For CoNi2TeO6 (R3), we search for the biaxial strain in the (0001) plane that brings the density to 5.99 g/cm³, within 0.01 g/cm³. Each run uses PBE in VASP 6.6.1. Only the settings -1.5, 0, +1.5 and +3 % are available for a run, and the search stays within them.

The search begins at 0 %, which gives 6.17 g/cm³.

So far the value is too high. We know that stretching a crystal usually lowers its density. This points to +3 % as the next setting, and it yields 5.99 g/cm³. The search ends here, since the result matches 5.99 g/cm³ within the tolerance.